Which shear strain between [100] and [001] brings Bi2SeO2 (I4/mmm) to the target mean nearest-neighbour distance?

We want the shear strain between [100] and [001] that brings the mean nearest-neighbour distance of Bi2SeO2 (I4/mmm) to 2.506 Å, allowing 0.002 Å either way. Calculations with PBE in VASP settle this. The workflow supports runs at 0, +1.5, +3 and +4.5 % and at no other settings.

The starting point is 0 %, with a result of 2.538 Å. A first run at the outermost setting gave a value that was too high. The only way to go from there is toward the other end, so we tried +1.5 % next and got 2.522 Å. Following a straight line through the last two runs, the target falls at about +3.0 %. So the next run is at +3 %, the nearest available setting, giving 2.507 Å. That is inside the tolerance for a target of 2.506 Å, so we stop after three runs.